Which of 13 crystals of space group C2/m has a Debye temperature of 416.52 K, within 30.00 K? The Debye temperature is calculated with r2SCAN in VASP 6.6.1, one candidate at a time. The following table shows the mean nearest-neighbour distance of each candidate. These values come from earlier calculations.

```
candidate,mean nearest-neighbour distance (Å)
MgTa2O6,1.885
Sr6Si2SO,2.724
NbAs2,2.609
Sc3InN4,2.223
CoSi,2.305
AgNbO3,1.956
SiO2,1.769
Cs8TeSeS2,3.578
Al3Cu,2.661
Sc3AlN4,2.166
TaIr5,2.734
Sc3GaN4,2.173
TiO2,1.856
```

In earlier results for crystals of space group C2/m, those with a larger mean nearest-neighbour distance mostly had a lower Debye temperature. This rule shapes which candidate comes next.

First up is SiO2, with a result of 1041.70 K. That is too high, so the next candidate should have a larger mean nearest-neighbour distance. The choice is TaIr5, whose mean nearest-neighbour distance is 2.734 Å. It gives 413.54 K. That result is close enough to the target of 416.52 K. The search ends with this crystal.